This part of the data set asks at which biaxial strain in the (0001) plane the strain normal to the plane of BAs (P6_3/mmc) reaches -0.110 %, within 0.009 %. The answer comes from calculations with LDA in GPAW. The data set contains runs for -3, -1.5, +1.5 and +3 %, and for no other settings.

The first setting tried is +1.5 %, and the result is -0.043 %.

Because a crystal that is stretched in a plane usually gets thinner across it, a value that is too high tells us which side to search next. The next setting is +3 %, with a result of -0.108 %.

That lies close enough to the target of -0.110 %, so no further runs are needed.